Here's the question. At what biaxial strain in the (0001) plane does the volume per atom of Cs6Cl4O (R-3c) reach 39.667 Å³, within 0.100 Å³? We answer it with PBE calculations in Quantum ESPRESSO. We can't pick any setting we like. We can run at -2, -1, 0, +1 and +2 %, and only there.

We start at 0 %. That gives 40.793 Å³. So far the value is too high. We know that stretching a crystal usually gives it more volume. So the next setting is -1 %. It gives 40.207 Å³.

Draw a straight line through the last two runs. It hits the target at about -1.9 %. The nearest setting we can use is -2 %. There we get 39.623 Å³. Close enough to 39.667 Å³. We can stop.